# Finding the biaxial strain in the (001) plane that gives Zr3HfO8 (P-4m2) a wanted minimum direct gap

At which biaxial strain in the (001) plane does the minimum direct gap of Zr3HfO8 (P-4m2) reach 4.872 eV, within 0.040 eV? We answer this with rSCAN calculations in VASP. All structures had first been relaxed with a separate method, PBEsol. Only the settings -3, -1.5, 0, +1.5 and +3 % are available for runs.

A first run at 0 % gives 4.667 eV. The result lies below the target. A second run at -3 % shows which way to go: it gives 4.885 eV. The result is within the tolerance, so no more runs are needed. The search took two runs. Between the runs, exactly 4.872 eV would lie at about -2.82 %, by interpolation.